## Search over pressure for a target Drude plasma energy in Pt3Sn (Cu3Au type)

The question was at which pressure the Drude plasma energy of Pt3Sn (Cu3Au type) reaches 2.303 eV, within 0.006 eV. We answered it with PBE calculations in VASP. The possible settings were 0, 2, 4, 6 and 8 GPa, and runs were restricted to these.

Starting at 0 GPa, we obtained 2.230 eV.

After the first run at the end of the range gave too low a value, the only settings left were on one side of it. We ran 4 GPa next. The result was 2.299 eV.

This was close enough to 2.303 eV, which ended the search after two runs.